Using VASP 6.6.1 with PBE, we determined which biaxial strain in the (001) plane brings the mean nearest-neighbour distance of Al7Co4Ir (Pmmm) to 2.418 Å, allowing a deviation of 0.001 Å. Runs are available at -1, -0.5, 0, +0.5 and +1 % and at no other settings.

The initial setting of 0 % results in 2.427 Å. Because stretching a crystal usually moves its atoms apart, a result that is too high points towards -0.5 %. The calculation at that setting gives 2.422 Å.

From the last two runs, a linear estimate puts the target at approximately -0.90 %. At -1 %, the closest available setting, the value is 2.418 Å. The target of 2.418 Å is met at -1 %, where the value is 2.418 Å. This required three runs in total.